# Selection from crystals that contain aluminium by band gap

The search covers 11 crystals that contain aluminium, with a target band gap of 2.085 eV and a tolerance of 0.080 eV. The band gap of one candidate at a time is calculated with vdW-DF2 in SIESTA 5.4.2. The crystal structures had been relaxed beforehand with PBE+D3(BJ).

Each candidate is listed below with its mean atomic mass, which is already known.

| candidate | mean atomic mass (u) |
|---|---|
| Al2GaBN4 (P-6m2) | 23.8 |
| AlIn3Bi2Sb2 (Fmm2) | 129.1 |
| Al2Tl2Se3S (P3m1) | 91.5 |
| AlGa2In9Se12 (P31m) | 89.5 |
| Al2Ag2Se3S (P3m1) | 67.3 |
| Al2BiSb (P4mm) | 96.2 |
| K2Al2Se3S (P3m1) | 50.1 |
| Na2Al2Se3S (P3m1) | 46.1 |
| Al2GaIn9Se12 (P31m) | 87.7 |
| AlB7N8 (Imm2) | 13.4 |
| AlGa2InS6 (Cm) | 47.4 |

As a guide, earlier data on crystals that contain aluminium show that the band gap is mostly smaller for those whose mean atomic mass is higher.

For Al2BiSb, the first candidate, the band gap comes out as 0.000 eV. The result is too low. The next candidate, Al2GaBN4, has a lower mean atomic mass (23.8 u) and gives 2.121 eV. This lies inside the tolerance, which identifies this crystal as the one sought.